Here the task is to find the biaxial strain in the (100) plane that brings the band gap of Ge2SiN4 (Cc) to 2.41 eV, with a tolerance of 0.03 eV. The runs are done with PBEsol in VASP 6.6.1. The runs I have available cover -1.5, 0, +1.5 and +3 % and nothing in between.

To start, I take -1.5 % and get 2.65 eV.

My first run used a setting at one end of the range, and the value came out too high. That leaves settings on one side only, so I try 0 % next, which gives 2.60 eV.

That moved in the right direction, though not far enough. The next run is at +1.5 %, further on, and gives 2.40 eV.

This is near enough to 2.41 eV, and the search is finished.